Calculations with MACE at the MACE-MPA-0+D3(BJ) level are applied to 10 crystals of space group Cm, one at a time, to find a crystal whose formation energy is -2.768 eV/atom within 0.100 eV/atom. The table below lists the volume per atom of each candidate, taken from earlier calculations.

\begin{tabular}{lr}
\hline
candidate & volume per atom (Å³) \\
\hline
WMoS4 & 17.61 \\
Zn5CdTeSeS4 & 22.13 \\
WMo3SeS7 & 18.10 \\
Ga3In3Sb4P2 & 28.37 \\
Al3In3Sb3As2P & 27.68 \\
BiSb3Te4Se2 & 30.48 \\
ScZn2Al3O8 & 10.38 \\
LuGa3O6 & 11.79 \\
LaScTa2O8 & 13.48 \\
Ga2In2Sb3As & 30.17 \\
\hline
\end{tabular}

Earlier results for crystals of space group Cm show that those with a larger volume per atom mostly have a higher formation energy, and this trend guided the choice of candidates.

Calculated first, Al3In3Sb3As2P has a formation energy of -0.156 eV/atom. As the result exceeds the target, the search turns to a crystal with a smaller volume per atom, namely LuGa3O6 (11.79 Å³), and obtains -2.514 eV/atom. Too high a result leads next to ScZn2Al3O8, whose volume per atom of 10.38 Å³ is smaller, and the calculation gives -2.814 eV/atom. This value matches the target of -2.768 eV/atom within the tolerance, so this crystal is the one sought.